Which pressure gives Bi (R-3m) a mean nearest-neighbour distance of 3.070 Å, within 0.002 Å? To find out, we calculate the mean nearest-neighbour distance with PBEsol in GPAW 26.7.0 at several settings. The choice is restricted to 0, 1, 2 and 4 GPa, since these are the only settings at which a run can be made.

Starting at 0 GPa, we find 3.078 Å. So far the value is too high. Physics gives a clear hint here: pressure usually brings the atoms closer together. Following that hint, we move to 2 GPa and obtain 3.061 Å.

Drawing a straight line through the last two results, we expect the target at roughly 0.9 GPa. We run at 1 GPa, the closest available setting, and obtain 3.070 Å. This is within the tolerance, and the search ends here after three runs.